**Searching among crystals that contain magnesium for a given minimum direct gap**

To find which of 11 crystals that contain magnesium has a minimum direct gap of 1.248 eV within 0.200 eV, candidates are calculated one at a time with N12 in VASP 6.6.1. Earlier calculations give the mean nearest-neighbour distance of each candidate, as listed below.

```
candidate   structure  mean nearest-neighbour distance (Å)
Li2MgGeSe4      I-42m                               2.4262
MgHfO3            R3c                               2.0072
MgGeAs2         I-42d                               2.4694
MgHgS2           R-3m                               2.3760
MgCu2GeSe4      I-42m                               2.4181
MgAg2GeSe4      I-42m                               2.4671
MgSiO3            R3c                               1.7880
MgZnS2           R-3m                               2.2264
MgZn5Te6         Pmm2                               2.6464
Mg2SeS          I-42d                               2.4588
BaMg2Sb2        P-3m1                               2.9840
```

For crystals that contain magnesium, earlier results suggest that the minimum direct gap is mostly smaller where the mean nearest-neighbour distance is larger. The choice of candidates follows this trend.

1. The calculation for Mg2SeS, the first candidate, gives 3.143 eV.
2. The result is above the target. The next candidate, MgZn5Te6, has a larger mean nearest-neighbour distance of 2.6464 Å and gives 1.414 eV.

This is the crystal the search was looking for, found after two runs.